A transverse strain of -0.72 %, within 0.07 %, is targeted for ScGa2InN4 (P-42m) by varying the strain along [100] under uniaxial stress. All runs were made in MACE with MACE-MPA-0. Calculations can be carried out at -2, -1, +1 and +2 % only.

At -2 %, a value of 0.74 % is obtained. The value so far is too high. Since a crystal that is stretched in one direction usually shrinks across it, the next run uses -1 %, which gives 0.37 %. The linear estimate based on the last two points is about +1.9 %. Since +2 % is the nearest setting that can be used, it was run next and yields -0.71 %. That lies within the tolerance, and no further runs were needed.

The table below lists every run mentioned above, in the sequence in which the runs were made.

| strain (%) | transverse strain (%) |
|---|---|
| -2 | 0.74 |
| -1 | 0.37 |
| 2 | -0.71 |